The task is to find the biaxial strain in the (0001) plane at which ZnPbNCl (P3m1) has an effective electron mass of 0.34 mₑ, within 0.01 mₑ. The calculations are carried out with rev-vdW-DF2 in Quantum ESPRESSO. The runs are restricted to -3, -1.5, 0, +1.5 and +3 %, and no other settings can be used.

We start at -3 %, which gives 0.29 mₑ. At the extreme setting the value is too low. With no setting further out to try, the search has to continue on the opposite side, and 0 % is the next candidate. Its result is 0.34 mₑ. That is within the tolerance, so the search finishes after two runs.